We look for the pressure at which CdPbS2 (I4/mcm) has a minimum direct gap of 0.32 eV, within 0.01 eV, and run r2SCAN calculations in GPAW 26.7.0 to find it. We pick the answer from 0, 1.5, 3 and 4.5 GPa, because those are the only settings we can run.

Starting at 1.5 GPa, we obtain 0.27 eV. This is too low, and one run does not show which way to go, so we try 4.5 GPa next. It gives 0.18 eV. A straight line through the last two runs reaches the target at about −0.2 GPa. The nearest available setting is 0 GPa, which gives 0.32 eV. This lies within the tolerance, so the search stops here after three runs.